**Screening crystals that contain oxygen for a target band gap**

Question: which of 11 crystals that contain oxygen has a band gap of 4.56 eV, within 0.20 eV? The band gap is calculated for one candidate at a time with BLYP in VASP 6.6.1. Prior to the calculations, each structure was relaxed with r2SCAN.

Known values of mean atomic mass for all candidates are given in the following table.

| candidate | mean atomic mass (u) |
|---|---|
| TiTaO4 (I4_1md) | 48.8 |
| TiTa2CrO8 (Imm2) | 49.1 |
| NaSbO3 (Pnma) | 38.5 |
| SiGe3N4O2 (P1) | 33.4 |
| V3MoO8 (C2/m) | 31.4 |
| LiBO2 (P2_1/c) | 12.4 |
| ZrSiO4 (P2) | 30.6 |
| AlAgO2 (R-3m) | 41.7 |
| SiGeO4 (Cc) | 27.5 |
| NaSbO3 (P4/mbm) | 38.5 |
| Sc2HfGeO7 (Cm) | 41.2 |

Earlier results for crystals that contain oxygen show that those with a higher mean atomic mass mostly have a smaller band gap. This guides the choice of candidates.

A first calculation for NaSbO3 (P4/mbm) returns 0.92 eV. With the result too low, the search moves to LiBO2, whose mean atomic mass is 12.4 u, a lower value. It yields 5.83 eV. The value is above target. A higher mean atomic mass should help, so SiGeO4 (mean atomic mass 27.5 u) was run next and gives 4.68 eV. The crystal meets the requirement, so no further candidates are checked. Total: three runs.